## Finding the pressure that gives TiNbCl6 (Fm-3m) a chosen volume per atom

The task is to find the pressure at which TiNbCl6 (Fm-3m) has a volume per atom of 26.53 Å³, to within 0.08 Å³. The calculations use PBEsol in VASP. Only the following settings are available for runs: 0, 1, 2 and 4 GPa.

The run at 2 GPa comes first and gives 26.17 Å³. At this stage the value is too low. Physics helps with the next step: pressure lowers the volume per atom. We therefore choose 0 GPa, which gives 27.02 Å³. A straight line through the last two runs reaches the target at about 1.2 GPa. The nearest available setting is 1 GPa, which gives 26.57 Å³. That is within the tolerance, and the search is complete.